**A wanted volume per atom among crystals of space group I4_1/amd**

Among 10 crystals of space group I4_1/amd, the one with a volume per atom of 11.1 Å³, within 0.4 Å³, is sought. The volume per atom is calculated for one candidate at a time, with PBEsol in Quantum ESPRESSO. The table below gives the known mean atomic mass of every candidate.

```
candidate  mean atomic mass (u)
YPO4                      30.65
ZnCr2O4                   33.34
NaScO2                    24.99
ZrO2                      41.07
ScVO4                     26.65
LaVO4                     42.31
HfTiC2                    62.59
YVO4                      33.97
Fe2PSe5                   67.19
ZrS2                      51.78
```

It has been found for crystals of space group I4_1/amd that, where the mean atomic mass is higher, the volume per atom is mostly larger as well. This guides the search. The search begins with YPO4. It gives 11.9 Å³. This is too high. So a crystal with a lower mean atomic mass is taken next: ScVO4, with 26.65 u. It gives 11.6 Å³. The value is too high. The next candidate, NaScO2, has a lower mean atomic mass (24.99 u). For it, 11.2 Å³ is obtained. The crystal sought has therefore been found.